This entry records a search for the pressure that brings the lattice parameter c of Na2Au2TeSe (P4mm) to 7.181 Å, with a tolerance of 0.003 Å. Each run uses PBEsol in GPAW. Results can only be obtained for 0, 0.5, 1 and 1.5 GPa.

Starting at 1.5 GPa, the result is 7.164 Å. At this stage the result is too low. It is known that pressure usually shortens the lattice parameters, so the search moved to 0.5 GPa, which gave 7.203 Å. A linear estimate from the last two runs puts the target at roughly 1.06 GPa. The closest setting available is 1 GPa, and it gives 7.182 Å. As this is within the tolerance around the target, the search ends.